Estimated Vickers hardness among crystals of space group P3m1

Our aim was to find a candidate among 14 crystals of space group P3m1 with an estimated Vickers hardness within 0.1 GPa of 2.7 GPa. The calculations were done one crystal at a time in tblite 0.8.0 with GFN1-xTB. For each candidate, the bulk modulus is known from previous calculations:

```
candidate,bulk modulus (GPa)
Si7Ge2Sn7,53.66
SiGe,76.15
AlGa2P3,69.22
Al2Ga4As5N,64.56
Si3Ge2SnC2,98.80
GaAlAs2,61.42
Al3As2P,68.30
GaIn2AsP2,64.27
Al2Ga4As5P,60.98
Ga3InP4,71.68
AlGa2In3P6,69.84
Al6AsP5,69.05
Si5SnC6,200.50
AlIn3P3N,68.29
```

For crystals of space group P3m1, a higher bulk modulus usually goes along with a higher estimated Vickers hardness, based on earlier results. This helped us choose the next candidate.

1. The first candidate is Si3Ge2SnC2, and its estimated Vickers hardness comes out as 5.8 GPa.
2. This is too high, so next we tried a crystal with a lower bulk modulus: AlGa2In3P6, whose bulk modulus is 69.84 GPa. It gives 4.6 GPa.
3. The result is too high. Si7Ge2Sn7, with a bulk modulus of 53.66 GPa, is a candidate with a lower bulk modulus, and it gives 2.6 GPa.

Since this is within the tolerance of the target, we can stop here.